## Searching crystals of two elements for a wanted maximum zone-centre phonon frequency without LO shift

This entry records a search among 11 crystals of two elements for a maximum zone-centre phonon frequency without LO shift of 322.98 cm⁻¹, within 30.00 cm⁻¹. I run PBEsol in VASP for one candidate at a time. Earlier calculations give the following volume per atom for the candidates:

```
candidate    structure  volume per atom (Å³)
AsTe         rock salt                  25.0
PtMo            P4/mmm                  14.9
RhO2            rutile                  10.2
SiO2                Cc                  15.5
Na3In            Fm-3m                  28.6
Al4C3             R-3m                  11.5
AgIr              Cmmm                  15.4
AgCl       zinc blende                  25.5
Al2Cu         I4_1/amd                  14.8
BaPb              Cmcm                  40.3
ZnAg         CsCl type                  15.2
```

Among crystals of two elements, a larger volume per atom has mostly gone with a lower maximum zone-centre phonon frequency without LO shift in earlier results, so I let that guide which candidate to try.

I start with ZnAg, which gives 160.02 cm⁻¹.

The value falls short, so the next candidate is RhO2, with the smaller volume per atom of 10.2 Å³. I get 742.02 cm⁻¹.

Drawing a straight line through the two most recent results, the target corresponds to a volume per atom of roughly 13.8 Å³. Of the candidates left, Al2Cu (14.8 Å³) is nearest, and its result is 324.04 cm⁻¹.

The result is close enough to 322.98 cm⁻¹, which makes this the crystal I was after.